Our goal here: a volume per atom of 16.094 Å³ for SrHfRu4Si4 (C2/m), within 0.030 Å³, by choosing the right biaxial strain in the (010) plane. All runs are done with PBEsol in VASP. You can pick from -1.6, -0.8, 0, +0.8 and +1.6 %, and no other settings are possible for the runs.

The first setting is 0 %, which gives 16.149 Å³.

We know that stretching a crystal usually gives it more volume. With the current value too high, that points towards -0.8 %, and the run there gives 16.007 Å³.

Here the search runs out of settings. 16.094 Å³ lies between what -0.8 % and 0 % give, but both results are outside the tolerance. The nearer one comes from 0 %, with 16.149 Å³. A straight line between the two results suggests about -0.31 % as the setting that would reach the target.